### Crystals of space group I4mm screened by maximum zone-centre phonon frequency without LO shift

Among 10 crystals of space group I4mm, one with a maximum zone-centre phonon frequency without LO shift of 640 cm⁻¹, within 10 cm⁻¹, was sought. Each candidate was calculated in turn with SevenNet-0 in SevenNet.

Values of the volume per atom were available from earlier calculations for all candidates. They are collected in the table below.

| candidate | volume per atom (Å³) |
|---|---|
| LaMgTiO4 | 12.979 |
| InBiTeO2 | 19.579 |
| TiCuPbO4 | 13.308 |
| Sr3ZrIrO7 | 14.653 |
| InBiSO2 | 16.658 |
| InBiSeO2 | 17.579 |
| KLi2AuO2 | 15.186 |
| YScAlN3 | 11.959 |
| CaLaAlO4 | 12.316 |
| ZrGe2SnO6 | 13.944 |

For crystals of space group I4mm, earlier results indicated that the maximum zone-centre phonon frequency without LO shift is mostly lower where the volume per atom is larger. This was used to pick candidates.

1. The first calculation, for CaLaAlO4, gave a maximum zone-centre phonon frequency without LO shift of 689 cm⁻¹.
2. To bring the value down, a larger volume per atom was needed. TiCuPbO4, with a volume per atom of 13.308 Å³, came next and gave 640 cm⁻¹.

This crystal met the target of 640 cm⁻¹ and was therefore the one sought.